The density of crystals of three elements and the search for a target value

Which of 11 crystals of three elements has a density of 13.2 g/cm³, within 0.4 g/cm³? The density is calculated with PET-MAD-S 1.6 in UPET, one candidate at a time.

Known for all candidates is the mean atomic mass, listed here:

```
candidate  structure  mean atomic mass (u)
Mg4TeSe3        P3m1                 57.72
GaIn5As6        P3m1                 91.11
Cd2SeS        Pmc2_1                 83.96
La2MgZn       P4/mmm                 91.88
W2SiB          P-6m2                101.64
HfTiO4         F-43m                 48.39
HfTa5C6        P-3m1                 96.28
Zr2SiGe       Pmn2_1                 70.79
Hf2TaC3         Immm                 95.66
Li5NCl2         R-3m                 14.95
ScBS3           R-3c                 30.39
```

The choice rests on earlier results for crystals of three elements, in which a higher mean atomic mass mostly comes with a higher density.

Calculated first, La2MgZn gives a density of 5.3 g/cm³. The value falls short, so the next candidate has a higher mean atomic mass: HfTa5C6 (96.28 u), giving 14.1 g/cm³. Too high, so the search moves to a lower mean atomic mass. Hf2TaC3, at 95.66 u, gives 13.3 g/cm³. Its result matches the target of 13.2 g/cm³ within the tolerance, and the search stops after three runs.